Goal: an in-plane stress of -8.689 GPa for LuAlGa2O6 (Cm), within 0.800 GPa, set by biaxial strain in the (001) plane. All runs are PBE calculations in VASP. The answer must come from runs at -3, -1.5, +1.5 and +3 %, since these are the only settings that can be computed.

The search begins at +1.5 %, with a result of 4.076 GPa. More stretching needs more tensile stress. As the value is too high, -3 % is the next setting to try. It gives -8.778 GPa. With this result inside the tolerance, the search ends. It took two runs.